Which of 11 crystals of space group P6_3mc has a band gap of 2.138 eV, to within 0.060 eV? We calculate the band gap one candidate at a time with HSE06 in VASP. The crystal structures were relaxed beforehand with r2SCAN. The mean atomic mass is already known for every candidate and is listed below.

\begin{tabular}{lr}
\hline
candidate & mean atomic mass (u) \\
\hline
CaAuSb & 119.60 \\
CaAlSbO & 51.20 \\
AlIn3N4 & 53.43 \\
AlGaInN3 & 42.26 \\
SiGe3 & 61.49 \\
AlGaInSb3 & 96.13 \\
KSnAs & 77.58 \\
AlGaInAs3 & 72.72 \\
KGeSb & 77.83 \\
GeC & 42.32 \\
AlGaInP3 & 50.74 \\
\hline
\end{tabular}

Earlier work on crystals of space group P6_3mc shows that their band gaps mostly fall as their mean atomic masses grow, so the mean atomic mass of a candidate is a fair guide to its band gap.

We start with CaAuSb, which gives 0.000 eV.

We need a higher value, so we choose SiGe3 with its lower mean atomic mass of 61.49 u. It gives 0.811 eV.

Since the value is too low, we move to AlGaInN3, which has a lower mean atomic mass (42.26 u). The result is 2.101 eV.

This crystal is the one we were looking for.